Of 9 crystals that contain cadmium, the one whose effective electron mass equals 0.28 mₑ to within 0.01 mₑ is to be identified. Calculations are done singly, with r2SCAN using the unnamed code.

From previous calculations, the following values of the minimum direct gap are known for the candidates.

| candidate | minimum direct gap (eV) |
|---|---|
| CaMg2ZnCd2S6 (Cm) | 2.643 |
| Zn2CdWO6 (Imm2) | 1.790 |
| Cd5Se4S (R3m) | 1.053 |
| CaMg2ZnCd2O6 (Cm) | 1.780 |
| Cd3Hg2SeS4 (I-4m2) | 0.502 |
| Zn5CdTe5S (P3m1) | 0.667 |
| AlInCdO4 (R3m) | 1.657 |
| CdCu2SiSe2S2 (Fmm2) | 1.097 |
| Cd2BrCl3 (P-6m2) | 1.617 |

Previous results for crystals that contain cadmium point to a common tendency, namely that a larger minimum direct gap mostly accompanies a larger effective electron mass. This informs the choice. The search began with Cd5Se4S. Its effective electron mass came out as 0.10 mₑ. The result falls short of the target. The next candidate is therefore Zn2CdWO6, whose minimum direct gap is larger at 1.790 eV. Its result was 0.46 mₑ. A linear estimate from the last two results placed the target at a minimum direct gap of about 1.421 eV. The nearest candidate left was Cd2BrCl3 (1.617 eV), which gave 0.28 mₑ. This identifies the crystal in question, and no further candidates were examined.